AlBN2 (P-4m2): finding the biaxial strain in the (110) plane that gives a chosen minimum direct gap

I looked for the biaxial strain in the (110) plane at which the minimum direct gap of AlBN2 (P-4m2) hits 3.564 eV (tolerance 0.005 eV), using r2SCAN+D3(BJ) in GPAW. Runs are only available at -1, 0, +1 and +2 %.

At 0 % the result is 3.656 eV. That is too high, and one run doesn't tell which way to go, so I tried +2 %: 3.666 eV.

The step went the wrong way. At −1 %, on the other side, I get 3.566 eV. This is within the tolerance, and the search is done.